The search covers 9 crystals of space group P6/mmm that contain copper, looking for a shear modulus of 93.6 GPa give or take 2.0 GPa. Each candidate is calculated in turn, with PBEsol in the unnamed plane-wave code.

Values of formation energy for the candidates come from earlier calculations and are given below.

| candidate | formation energy (eV/atom) |
|---|---|
| Nb4Cu3 | 0.0140 |
| Cu2Mo | 0.2361 |
| TiCu2 | -0.1320 |
| ThCu2 | -0.1783 |
| Ta4Cu3 | 0.0226 |
| LaCu2 | -0.1685 |
| TaCu2 | 0.0133 |
| Cu3W4 | 0.2864 |
| Ni3CuSn2 | -0.0466 |

Earlier results for crystals of space group P6/mmm that contain copper show that those with a higher formation energy mostly have a higher shear modulus. This guides the choice here, though the rule is drawn from crystals of space group P6/mmm that contain copper only. TiCu2 is calculated first and gives 65.2 GPa. Too low. The next candidate should have a higher formation energy, so Ta4Cu3 (0.0226 eV/atom) is tried. It gives 93.0 GPa. This is the crystal in question, and the search ends.